Target formation energy search across crystals of space group F-43m

Which of 13 crystals of space group F-43m reaches a formation energy of -0.664 eV/atom, within 0.100 eV/atom? We compute candidates one by one using r2SCAN in VASP 6.6.1.

For each candidate, the mean nearest-neighbour distance is already known from earlier calculations. The table collects these values.

```
candidate,mean nearest-neighbour distance (Å)
CsRbIn2Cl6,2.8450
LaTiAlGeO6,2.0468
MgZrTlIr,2.8751
Li2AuSn,2.8051
Mg2InPd,2.8710
MgSc4ZnS8,2.4489
BaSrTiSnO6,2.1545
LiHfAlPd,2.7220
NaSrHfNbO6,2.1603
KLaHfTiO6,2.1363
LaTiAlPbO6,2.0749
BaTiGaIr,2.9368
MgIn4CdTe8,2.8759
```

Earlier results for crystals of space group F-43m show that those with a larger mean nearest-neighbour distance mostly have a higher formation energy. This guides the choice of candidates.

The calculation for LaTiAlGeO6, our first pick, gives -2.931 eV/atom. Below target, so a larger mean nearest-neighbour distance is next: LiHfAlPd (2.7220 Å) gives -0.655 eV/atom. The result meets the target of -0.664 eV/atom, so this crystal is the answer.